### VReS4 (single layer): the strain along a shortest lattice vector under uniaxial stress needed for a wanted electron affinity

Using optB88-vdW in CP2K 2026.2, I look for the strain along a shortest lattice vector under uniaxial stress at which VReS4 (single layer) reaches an electron affinity of 4.562 eV, within 0.010 eV. Runs are available at 0, +1.5, +3 and +4.5 % and at no other settings.

At +1.5 %, the result is 4.656 eV.

Too high so far. I probe +3 % to see which way the value moves, and obtain 4.753 eV.

Fitting a straight line to the last two runs, I expect the target near 0.0 %. The run at 0 %, the nearest option, gives 4.564 eV.

This result lies within the tolerance of the target, and I stop after three runs.